# Search among crystals of two elements for a wanted estimated Vickers hardness

Calculations with AM05 in VASP were run one candidate at a time to find which of 12 crystals of two elements had an estimated Vickers hardness of 17.8 GPa, within 0.5 GPa.

For each candidate, the volume per atom was available from previous calculations. These values are listed here.

```
candidate	volume per atom (Å³)
Si7Ge (P-43m)	20.42
GaN (zinc blende)	11.35
SnC (zinc blende)	15.93
GaAs (zinc blende)	22.77
SiC (zinc blende)	10.33
GaP (wurtzite)	20.11
GaN (wurtzite)	11.34
GaSb (zinc blende)	28.75
AlN (zinc blende)	10.48
Si3Ge5 (P-43m)	21.91
SiGe7 (P-43m)	22.76
AlN (wurtzite)	10.45
```

Previous results for crystals of two elements pointed to a lower estimated Vickers hardness in those with a larger volume per atom, and this served as the guide for the search.

The search began with Si3Ge5. Its estimated Vickers hardness was calculated as 8.2 GPa. With the result too low, we chose GaN (zinc blende), whose volume per atom of 11.35 Å³ was smaller. Its calculation gave 16.3 GPa. That was too low, so a crystal with a smaller volume per atom came next: SiC, whose volume per atom was 10.33 Å³. It gave 28.0 GPa. With the result too high, we chose GaN (wurtzite), whose volume per atom of 11.34 Å³ was larger. Its calculation gave 16.5 GPa. The result was below the target, and we moved to a smaller volume per atom with AlN (wurtzite) (10.45 Å³), which gave 18.1 GPa. This was the crystal in question, found after five runs.